## Finding the biaxial strain in the (001) plane that sets the density of HfTi3O8 (Cmmm)

For HfTi3O8 (Cmmm) we seek the biaxial strain in the (001) plane that brings its density to 5.49 g/cm³, allowing a tolerance of 0.01 g/cm³. The calculations are run with SevenNet-l3i5 in SevenNet. We are restricted to the settings -1, -0.5, 0, +0.5 and +1 %, since runs are possible at these and at no others.

We begin at 0 % and obtain 5.56 g/cm³. It is known that stretching a crystal usually lowers its density. With the present result too high, that points us towards +0.5 %, and the calculation there gives 5.53 g/cm³. A linear estimate from the last two runs puts the target at roughly +1.17 %. The nearest setting we can use is +1 %, and there the result is 5.49 g/cm³. This is within the tolerance, so the search stops here.